Runs with PBE in ABINIT are used to find the biaxial strain in the (001) plane that brings the mean nearest-neighbour distance of Zr3HfO8 (I-42m) to 2.0438 Å, within 0.0020 Å. The choice is limited to -3.6, -2.4, -1.2 and 0 %, since runs are possible only there.

The first result, at 0 %, is 2.0685 Å.

So far the result is too high, and stretching a crystal usually moves its atoms apart. The search therefore continues with −1.2 %, giving 2.0567 Å.

The last two runs, joined by a straight line, point to about −2.5 %. At −2.4 %, the nearest available setting, the value is 2.0445 Å.

That is close enough to 2.0438 Å. The search needed three runs in all.